# A search over the strain along [111] under uniaxial stress for a chosen Poisson's ratio of AlAs (zinc blende)

We determine, through calculations with PBEsol in Quantum ESPRESSO, the strain along [111] under uniaxial stress at which the Poisson's ratio of AlAs (zinc blende) equals 0.271 within 0.001. Only the settings -1, -0.5, 0, +0.5 and +1 % were available for the calculations, and any answer must be drawn from them.

We begin at 0 %, which yields 0.267. The result lies below the target, and with only one run the direction is unknown, so a second run follows at −0.5 %, giving 0.269. A linear estimate from the last two runs points to about −1.00 %, so we run at −1 %, the closest available setting, and obtain 0.271. This meets the target of 0.271 within the tolerance, and the search stops.